The question addressed here is which biaxial strain in the (0001) plane yields a minimum direct gap of 4.625 eV for SrHfO3 (R-3), within 0.020 eV. It is answered by AM05 calculations in VASP 6.6.1. The crystal structures were relaxed beforehand with r2SCAN. The settings accessible to the calculations are restricted to -1, 0, +1 and +2 %.

The first calculation, at 0 %, gives 4.745 eV. With the value too high and the direction of change not yet known, a second setting, -1 %, is tried. This gives 4.856 eV.

A linear estimate from the last two runs places the target at about +1.1 %. The calculation is therefore performed at +1 %, the closest available setting, and yields 4.614 eV. The result therefore agrees with the target of 4.625 eV within the tolerance, so no further runs were made. In total, three runs were required.